Finding the biaxial strain in the (001) plane that gives AlGa2As3 (Imm2) a chosen strain normal to the plane

We want to find the biaxial strain in the (001) plane at which AlGa2As3 (Imm2) has a strain normal to the plane of -1.01 %, give or take 0.20 %. To get there we run GFN1-xTB calculations in tblite. The list of possible settings is short: -2, -1, +1 and +2 %. Nothing outside that list can be run.

Starting at -1 %, we get 1.07 %. Here the physics tells us where to go: a crystal that is stretched in a plane usually gets thinner across it. Our value is too high, so we step to +2 % and get -2.10 %. A straight line through the last two runs reaches the target at about +1.0 %. The nearest setting we can use is +1 %, and it gives -1.07 %. That is within the tolerance, and the search stops after three runs.

The table below lists every run from this section, in the order we ran them.

| strain (%) | normal strain (%) |
|---|---|
| -1 | 1.07 |
| 2 | -2.10 |
| 1 | -1.07 |